For TaInSe2S2 (Pm), we search for the biaxial strain in the (100) plane that gives a volume per atom of 23.34 Å³ within 0.02 Å³, calculating each setting with PET-MAD-S 1.6+D3(BJ) in UPET 0.3.1. Keep in mind that calculations are available only at -0.5, 0, +0.5 and +1 %, so the answer has to be one of these settings.

The first run, at 0 %, gives 23.49 Å³.

So far the result is too high. Recall that stretching a crystal usually gives it more volume. Following that, we try -0.5 % next and obtain 23.33 Å³.

The result lies within the tolerance, and we are done.

If we interpolate between the runs, we expect precisely 23.34 Å³ at about -0.469 %.